Calculations with PBE+D4 in VASP are used to find the biaxial strain in the (001) plane at which the minimum direct gap of SiO2 (rutile) matches 5.14 eV, with a tolerance of 0.02 eV. Runs were possible at 0, +0.8, +1.6 and +2.4 % only, and the discussion below is confined to these settings.

As a starting point, the calculation at 0 % gives 5.28 eV. The value obtained at the extreme setting used first is too high. This leaves only the settings on one side to be examined, beginning with +1.6 %, for which the calculation gives 5.03 eV. From the last two runs, a linear estimate gives about +0.90 %. Of the available settings, +0.8 % lies closest, and it yields 5.15 eV. This is sufficiently close to the target value of 5.14 eV, and the search ends here.